Finding the strain along [001] under uniaxial stress that gives Si3Sn3N8 (Pm) the wanted volume per atom

I looked for the strain along [001] under uniaxial stress at which Si3Sn3N8 (Pm) has a volume per atom of 13.63 Å³, allowing 0.01 Å³ either way, using PET-OMat-S in UPET. The calculations can only be carried out at -1.6, -0.8, 0, +0.8 and +1.6 %, so the answer is limited to these settings.

I began at -0.8 %, which gave 13.53 Å³. With the result too low, I relied on the fact that stretching a crystal usually gives it more volume. That points towards 0 %, which gave 13.58 Å³. A linear estimate from the last two runs places the target at about +0.80 %. I ran the nearest available setting, +0.8 %, and obtained 13.59 Å³. This was a step in the right direction but not a sufficient one, so I went on to +1.6 %. It gave 13.63 Å³. With this result the target is met within the tolerance, after four runs.